We now ask which of 8 crystals of two elements has a band gap of 10.812 eV, within 0.200 eV, calculating the band gap for one candidate at a time with DD-RSH-CAM in the unnamed code. The crystal structures used here had been relaxed beforehand with r2SCAN. We already know the mean atomic mass of all the candidates, and it is given in the following table.

\begin{tabular}{lrr}
\hline
candidate & structure & mean atomic mass (u) \\
\hline
SrO2 & Cmcm & 40 \\
ZnS & P6\_3mc & 49 \\
SiO2 & P3\_221 & 20 \\
BiO2 & C2/c & 80 \\
Y2O3 & R-3c & 45 \\
ZnTe & zinc blende & 96 \\
InSe & Pnnm & 97 \\
SiF3 & Fm-3m & 21 \\
\hline
\end{tabular}

Among crystals of two elements, a higher mean atomic mass has mostly gone together with a smaller band gap in earlier results. We use this trend to decide which candidate to try next.

The search opens with InSe, whose calculated band gap is 1.554 eV.

Since the value is too low, the search turns to a lower mean atomic mass, choosing SiO2 (20 u). It gives 10.934 eV.

That falls within the tolerance, so the search ends here with this crystal after two runs.